Goal: a lattice parameter c of 5.938 Å (tolerance 0.003 Å) for SrLa2SnO6 (P2_1/c), by adjusting the pressure. Method: PBEsol in GPAW 26.7.0. In this setup, runs are possible only at 0, 1.5, 3 and 6 GPa.

I began with a run at 3 GPa, which gave 5.964 Å. So far the result is too high. It is known that pressure usually shortens the lattice parameters. On that basis I continued with 6 GPa, which gave 5.939 Å. The result lies within the tolerance of the target, so no further runs are needed.